## Finding the strain along [001] under uniaxial stress that gives HfTi3Si3Ge (Pm) a chosen density

Calculations in UPET with PET-OMAD-S are used here. They should find the strain along [001] under uniaxial stress at which HfTi3Si3Ge (Pm) reaches a density of 6.421 g/cm³, within 0.004 g/cm³. Each run must use one of the listed settings. These are -1, 0, +1 and +2 %.

At 0 %, the first run gives 6.474 g/cm³. Here the result is too high. It is known that stretching a crystal usually lowers its density. Following this, we try +1 %. It yields 6.445 g/cm³. A straight line through the last two runs reaches the target near +1.8 %. The closest available setting is +2 %. It gives 6.419 g/cm³. The result matches 6.421 g/cm³ within the tolerance. We stop here.

Here are the runs, in the order in which they were carried out.

| strain (%) | density (g/cm³) |
|---|---|
| 0 | 6.474 |
| 1 | 6.445 |
| 2 | 6.419 |